# Which biaxial strain in the (010) plane puts the mean nearest-neighbour distance of MnCdSe2 (C2/m) where we want it

We want the biaxial strain in the (010) plane at which MnCdSe2 (C2/m) has a mean nearest-neighbour distance of 2.6954 Å, give or take 0.0007 Å. The runs below use PBEsol in Quantum ESPRESSO. The settings available are -1, -0.5, 0, +0.5 and +1 %. No other values can be run.

I started at -0.5 %, which gives 2.7064 Å.

At this point the result is too high. The physics helps here: stretching a crystal usually moves its atoms apart. So -1 % is the sensible next step, and it returns 2.6951 Å.

The result is within the tolerance around the target, which ends the search after two runs.

An interpolation between the runs puts exactly 2.6954 Å near -0.987 %.